## Finding a target effective electron mass among crystals that contain antimony

Target effective electron mass: 0.59 mₑ, within 0.02 mₑ. Candidates: 12 crystals that contain antimony. Calculated one by one, r2SCAN, VASP 6.6.1. Before these runs, all structures were relaxed with PBEsol.

Earlier calculations give the band gap of each candidate. They are listed below.

| candidate | structure | band gap (eV) |
|---|---|---|
| AlGa2SbAs2 | Cm | 0.7 |
| AlIn4Sb5 | R3m | 0.4 |
| AlIn2SbAs2 | Imm2 | 0.5 |
| Al2GaSb2As | Cm | 1.1 |
| AgSbF4 | Pmn2_1 | 2.7 |
| Al2SbAs | P-4m2 | 1.1 |
| AlInSbP | P-4m2 | 0.5 |
| Al4Sb3P | Pmm2 | 0.9 |
| Al7InSb2As2P4 | Cm | 1.0 |
| Al3GaSb3P | Cm | 0.8 |
| NaSbO3 | P4/mbm | 1.2 |
| K2Li8NbSbO10 | P1 | 4.3 |

Among crystals that contain antimony, earlier results link a larger band gap to a larger effective electron mass in most cases. The choice follows this.

First calculation, Al2SbAs: 0.19 mₑ.

This is below the target, so a crystal with a larger band gap is next: AgSbF4, with 2.7 eV. It gives 0.60 mₑ.

The crystal we looked for is found. The search ends.